**Solution sheet: pressure and the minimum direct gap of SiGeO4 (C2/m)**

We look for the pressure that brings the minimum direct gap of SiGeO4 (C2/m) to 5.045 eV. A deviation of 0.020 eV is allowed. The method is HSE06@PBE, in GPAW. The structures come from an earlier relaxation with PBEsol. Runs are possible only at 0, 1.5, 3 and 6 GPa.

First run: 0 GPa. Result: 4.951 eV. Run one used an end setting and came out too low. That leaves settings on one side only. Next is 1.5 GPa, which gives 5.031 eV. The result is close enough to 5.045 eV. The search ends after two runs.